A screen of crystals of space group R-3 that contain oxygen for a chosen density

Among 11 crystals of space group R-3 that contain oxygen, we look for a density of 5.696 g/cm³, allowing a tolerance of 0.100 g/cm³. The density is computed with MACE-MPA-0+D3(BJ) in MACE, one candidate at a time.

As a guide, the known values of the mean atomic mass are listed below for each candidate.

```
candidate	mean atomic mass (u)
La2MnZnO6	49
AlGaO3	29
Li2TaVO6	34
CaZrO3	36
LaTaSn2O6	65
LaTaPb2O6	83
Ba2LaSbO6	63
NaLiN2O6	15
Sc2GaInO6	37
Na2TaNbO6	42
Sc6TeO12	31
```

Among crystals of space group R-3 that contain oxygen, a higher mean atomic mass has mostly gone together with a higher density in earlier results, and the choice of candidates is guided by this. A first calculation for NaLiN2O6 yields 2.282 g/cm³. Because this is too low, the search moves to La2MnZnO6, a crystal with a higher mean atomic mass of 49 u. Its result is 6.826 g/cm³. A linear estimate from the last two results places the target near a mean atomic mass of 41 u. The closest remaining candidate is Na2TaNbO6 (42 u), which yields 5.733 g/cm³. The search thus ends with this crystal, which meets the target within the tolerance.